**Search of crystals that contain lead for a set value of shear modulus**

A shear modulus of 17.49 GPa, to within 1.00 GPa, is sought among 13 crystals that contain lead. Each candidate in turn is calculated with PET-OMAD-S in UPET.

The following table lists the mean nearest-neighbour distance of the candidates, drawn from calculations carried out earlier.

```
candidate	mean nearest-neighbour distance (Å)
MgPb4Se2S3 (Cm)	2.7912
Si2Ge3Pb (I-4m2)	2.4681
SiGePbC (R3m)	2.1099
CsPbBr3 (cubic perovskite)	3.1797
Zn2PbSe2S (P-3m1)	2.6774
WPbS4 (I4_1/a)	2.3255
SnPb4Te2Se3 (Cm)	3.0757
Pd3Pb (Cu3Au type)	2.8564
BaPb3Te4 (Pm-3m)	3.2953
Sn3Pb (Cu3Au type)	3.3805
PbSe (rock salt)	3.0522
PbSnS2 (R-3m)	2.8922
Mg2PbSe2S (P-3m1)	2.7484
```

In earlier results for crystals that contain lead, a lower shear modulus was mostly found where the mean nearest-neighbour distance was larger. This relation, limited to crystals that contain lead, is used to select candidates. The first calculation, for SiGePbC, yields 39.64 GPa. The value is too high. A crystal with a larger mean nearest-neighbour distance is taken next, Mg2PbSe2S (2.7484 Å), and gives 34.80 GPa. The result is above the target, which points to a crystal with a larger mean nearest-neighbour distance. BaPb3Te4, whose mean nearest-neighbour distance is 3.2953 Å, gives 17.90 GPa. Being within the tolerance, this crystal satisfies the search, and no further candidates are examined.